### Finding the pressure at which NiSi2 (fluorite) reaches the wanted minimum optical phonon frequency

The question here is at which pressure the minimum optical phonon frequency of NiSi2 (fluorite) reaches 353 cm⁻¹, within 3 cm⁻¹. I answered it with PBEsol calculations in Quantum ESPRESSO. Keep in mind that we can run it at 0, 4, 8, 12 and 16 GPa, and at no other setting.

The first run, at 0 GPa, gave 310 cm⁻¹.

Next comes 8 GPa, with a result of 339 cm⁻¹. The reason for this choice is that the first run, at an end of the available settings, gave a value that was too low, which leaves only one side open.

Drawing a straight line through the last two results puts the target at roughly 11.9 GPa. The closest setting I could use was 12 GPa, and it gave 353 cm⁻¹.

That meets the target within the tolerance, so there was no need to go further. In all, the search used three runs.

For reference, this is the full list of runs, in the same order as they were carried out.

```
pressure (GPa)  min. optical phonon at Γ (cm⁻¹)
0                                           310
8                                           339
12                                          353
```